## Tuning the transverse strain of Ni3Pt5Si6Ge2 (Pm) by strain along [100] under uniaxial stress

The aim is to find the strain along [100] under uniaxial stress that brings the transverse strain of Ni3Pt5Si6Ge2 (Pm) to -0.9 %, to within 0.1 %. Calculations use PET-OMat-S in UPET. We can run at -2.4, -1.2, +1.2 and +2.4 % only.

First, at -1.2 %: 0.5 %.
The value so far is too high. Since a crystal that is stretched in one direction usually shrinks across it, the next run uses +2.4 %, which gives -0.9 %.
Since this falls within the tolerance, no further run is needed.